## Finding a crystal with the right minimum direct gap among crystals that contain hydrogen

Our goal is to find, among 12 crystals that contain hydrogen, a crystal with a minimum direct gap of 1.209 eV, to within 0.200 eV. The minimum direct gap is calculated with PBE+D3(BJ) in GPAW 26.7.0, one candidate at a time. We don't have to calculate the mean atomic mass. It is already known for all candidates:

```
candidate	structure	mean atomic mass (u)
CaCdH4O4	P2/m	22
LiHS	Pmc2_1	13
AlHO2	Cmc2_1	15
ZnCdH2F2	Cmmm	36
SnH4	Pban	25
YAgH4O4	P2/m	26
CaCdH2F2	Cmmm	32
CuHClF	R3m	30
NaH4C3N3O4	P-1	11
ZrP2H2O6	P-3m1	23
NaBH8O7	P-1	9
Rb5PH2	P4/mmm	58
```

Earlier results for crystals that contain hydrogen show that those with a higher mean atomic mass mostly have a smaller minimum direct gap, and we use this to guide the choice.

We start with ZrP2H2O6, and its minimum direct gap comes out as 4.292 eV. The result exceeds the target, so a higher mean atomic mass is needed. Rb5PH2 has 58 u and gives 0.439 eV. As the result falls short of the target, ZnCdH2F2, with a lower mean atomic mass of 36 u, is calculated next and gives 1.345 eV. That matches the target of 1.209 eV, and we can stop after three runs.